Which pressure gives LiGeBO4 (I-4) a c-axis lattice thermal conductivity at 300 K of 24.7 W/(m K), within 0.3 W/(m K)? This is determined with PBEsol in VASP. The available settings are limited to 0, 1.5, 3 and 6 GPa.

Starting at 0 GPa gives 18.9 W/(m K). Because the first run, at the end of the range, already came out too low, the search moves to the remaining side and continues with 1.5 GPa: 20.9 W/(m K).

A linear estimate through the last two results gives about 4.4 GPa. Nearest available is 3 GPa: 22.7 W/(m K). The last two runs, joined by a straight line, put the target at about 4.7 GPa. The run at 6 GPa, nearest available, gives 24.6 W/(m K). This is within the tolerance. The search is complete after four runs.